# Which of the crystals that contain ruthenium came closest to the wanted shear modulus

Which of 13 crystals that contain ruthenium had a shear modulus of 29.8 GPa, within 3.0 GPa? To find out, we calculated the shear modulus of one candidate at a time, using PET-OMat-S in UPET 0.3.1. The following table shows the volume per atom for each candidate, taken from earlier calculations.

```
candidate,structure,volume per atom (Å³)
CoNiIrRuSi8,Pmm2,14.3
Pd2RuMo3Si3,P3m1,16.8
Ni2IrRuSi4,Pm,13.2
Fe6Ru,C2/m,12.0
TaCoNiRu,Pmmm,13.1
TiPtRuW,P4mm,15.6
Ti2NbRu3,P4/mmm,15.1
CoNiRu6Si4,Pm,12.7
NiRu,P4/mmm,12.3
Ni3IrRu4,Fmm2,12.9
Pt4Ru,Immm,15.2
NaRu3Si2,P6/mmm,16.2
Ni2RuGe6,P-3m1,16.2
```

Our choice was guided by earlier results for crystals that contain ruthenium. In those, a larger volume per atom had mostly come with a lower shear modulus.

As the first candidate we took TaCoNiRu. The result was 114.0 GPa. We were above the target. Following the rule of thumb, we tried Pd2RuMo3Si3, whose volume per atom of 16.8 Å³ is larger. The result was 27.4 GPa. The value lay within the tolerance, so this crystal was the one, and the search was complete after two runs.